# Finding the biaxial strain in its plane at which WMoS4 (single layer) reaches a target electron affinity

The aim here is to find the biaxial strain in its plane at which the electron affinity of WMoS4 (single layer) equals 4.046 eV to within 0.020 eV. The calculations use r2SCAN as implemented in VASP 6.6.1. Calculations are available only at -1, -0.5, 0, +0.5 and +1 %.

A first calculation at -0.5 % yields 4.140 eV. This is too high, and a single run does not show which direction lowers it, so a second run is made at +0.5 %. It gives 4.311 eV.

A linear estimate from the last two runs places the target near -1.05 %. The closest setting that can be used is -1 %, and it yields 4.053 eV. The value falls within the tolerance, which ends the search after three runs.